Locating a crystal with a set maximum zone-centre phonon frequency without LO shift among crystals that contain niobium

Sought: one of 10 crystals that contain niobium with a maximum zone-centre phonon frequency without LO shift of 215.6 cm⁻¹, within 20.0 cm⁻¹. Candidates are calculated one at a time with PET-OMat-S in UPET. The table gives the mean nearest-neighbour distance of every candidate from earlier calculations.

| candidate | structure | mean nearest-neighbour distance (Å) |
|---|---|---|
| NbBrN | Cmmm | 2.26 |
| TiNbN2 | P3m1 | 1.97 |
| TiTaNbSi6 | P2 | 2.57 |
| Nb2Cr2SiC3 | P3m1 | 2.17 |
| NbRuB | P-62m | 2.37 |
| Ta2Nb3CN4 | I4/mmm | 2.19 |
| HfNbO4 | Cmmm | 2.08 |
| TaNbIrRu5 | Pmm2 | 2.75 |
| TaNbV2CN3 | P4mm | 2.14 |
| NbWMo2 | Cmmm | 2.74 |

Earlier results for crystals that contain niobium show that a larger mean nearest-neighbour distance mostly goes with a lower maximum zone-centre phonon frequency without LO shift. This guides the choice of candidates. Starting with TaNbV2CN3 gives a maximum zone-centre phonon frequency without LO shift of 653.3 cm⁻¹. This is too high, so the next candidate has a larger mean nearest-neighbour distance: NbWMo2, with 2.74 Å. It gives 244.3 cm⁻¹. Following a linear estimate, the target should lie at a mean nearest-neighbour distance of about 2.78 Å. No remaining crystal is closer to this than TaNbIrRu5, at 2.75 Å. Its result is 192.4 cm⁻¹. No crystal met the search. The wanted mean nearest-neighbour distance, inferred from the results and the rule guiding the search, lies between 2.74 Å and 2.75 Å. No remaining candidate has a value in that range. The result nearest to it was TaNbIrRu5's, 192.4 cm⁻¹.